### Setting the lattice parameter c of Cu6RhIr (P-6m2) through the pressure

We search for the pressure that brings the lattice parameter c of Cu6RhIr (P-6m2) to 4.166 Å ± 0.005 Å. All runs use MACE-MPA-0 in MACE. Only the settings 0, 4, 8 and 12 GPa can be used.

First run: 0 GPa, giving 4.246 Å. The value so far is too high. Since pressure usually shortens the lattice parameters, the next setting is 8 GPa. It gives 4.183 Å. From a straight line through the last two points, the target lies at about 10.2 GPa. The run at 12 GPa gives 4.157 Å. The results for 8 GPa and 12 GPa lie on either side of 4.166 Å. The two settings are neighbours, and both results miss the tolerance. 12 GPa is the closest, with 4.157 Å. A straight line between the results reaches the target at roughly 10.6 GPa.

The table below lists all runs in the order they were made.

| pressure (GPa) | c (Å) |
|---|---|
| 0 | 4.246 |
| 8 | 4.183 |
| 12 | 4.157 |